Biaxial strain in the (001) plane required for a target density in VPd3 (I4/mmm)

The question considered is which biaxial strain in the (001) plane brings the density of VPd3 (I4/mmm) to 10.728 g/cm³, with a tolerance of 0.020 g/cm³. It is answered by PET-OMat-S calculations in UPET. Calculations are available only at the following settings: -2.4, -1.2, 0, +1.2 and +2.4 %.

The search begins at 0 %, where the result is 10.513 g/cm³.

As stretching a crystal usually lowers its density, and the value obtained so far was too low, the search continued with -2.4 %. The result was 10.722 g/cm³.

This is within the tolerance, and the search ends here.